Calculations with PBEsol in GPAW 26.7.0 were used to find the strain along [100] under uniaxial stress at which CsSrCl3 (Cm) has a volume per atom of 35.40 Å³, within 0.01 Å³. Calculations are restricted to the settings -1.5, -0.75, 0, +0.75 and +1.5 %, and no others can be run.

First, a run at -1.5 % was made, giving 35.29 Å³.

The run so far gave a value that is too low, and stretching a crystal usually gives it more volume. This points towards 0 %, which was run next and gave 35.40 Å³.

The target of 35.40 Å³ is met within the tolerance, so no further runs were needed.